On the dependence of the volume per atom of ZnCdSeS (P3m1) on strain along [0001] under uniaxial stress

The aim is to find, by calculation with PET-MAD-S 1.6 in UPET 0.3.1, the strain along [0001] under uniaxial stress for which the volume per atom of ZnCdSeS (P3m1) equals 23.78 Å³ within 0.02 Å³. Calculations are available at -3.6, -2.4, -1.2 and 0 % and at no other settings.

Starting at 0 % gives a value of 24.05 Å³. With the current result too high, the next step follows from the fact that stretching a crystal usually gives it more volume. That step is -1.2 %, and its value is 23.93 Å³. According to a straight line through the two most recent results, the target lies at about -2.7 %. Since the nearest setting available is -2.4 %, the next run is made there and gives 23.82 Å³. The change was right in direction but too small. A run at -3.6 %, further along, yields 23.71 Å³. Between -3.6 % and -2.4 %, two adjacent settings, the target of 23.78 Å³ is passed, but both results miss it by more than the tolerance. Of these, -2.4 % comes nearest, at 23.82 Å³. Linear interpolation places the target at about -2.8 %.